A screen of crystals of space group R-3m that contain rhodium for a desired density of states near the Fermi level

The aim is to identify, among 10 crystals of space group R-3m that contain rhodium, one with a density of states near the Fermi level of 0.912 states/eV per atom within 0.040 states/eV per atom, and to this end the candidates are calculated one at a time with PBEsol in FLEUR. The crystal structures used in these calculations had previously been relaxed with PBE. Already known for each candidate is the mean atomic mass, which the following table lists.

```json
[
  {"candidate": "CoRh", "mean atomic mass (u)": 80.92},
  {"candidate": "Al4NiRhRu2", "mean atomic mass (u)": 58.96},
  {"candidate": "Co2PtRh", "mean atomic mass (u)": 103.96},
  {"candidate": "Li2ScNbRh4", "mean atomic mass (u)": 70.42},
  {"candidate": "Li2ScVRh4", "mean atomic mass (u)": 65.18},
  {"candidate": "Li2ScTaRh4", "mean atomic mass (u)": 81.43},
  {"candidate": "Y4MgScRh2", "mean atomic mass (u)": 78.84},
  {"candidate": "Li2ScTiRh4", "mean atomic mass (u)": 64.79},
  {"candidate": "Co2RhIr", "mean atomic mass (u)": 103.25},
  {"candidate": "Zr2Rh3Mo", "mean atomic mass (u)": 97.85}
]
```

Previous results for crystals of space group R-3m that contain rhodium suggest a common trend: where the mean atomic mass is higher, the density of states near the Fermi level is mostly higher as well, and the search draws on this.

1. For the first candidate, Li2ScNbRh4, the result is 0.496 states/eV per atom.
2. The result is too low, so a candidate with a higher mean atomic mass is needed, and Li2ScTaRh4, at 81.43 u, gives 0.462 states/eV per atom.
3. The outcome for Li2ScTaRh4 goes against the rule of thumb, since it lies further from the target, and so the mean atomic mass cannot be all that matters. The search carries on. Because the value is below the target, Zr2Rh3Mo is tried next, since its mean atomic mass of 97.85 u is higher. It returns 0.904 states/eV per atom.

This is accordingly the crystal that the search set out to find.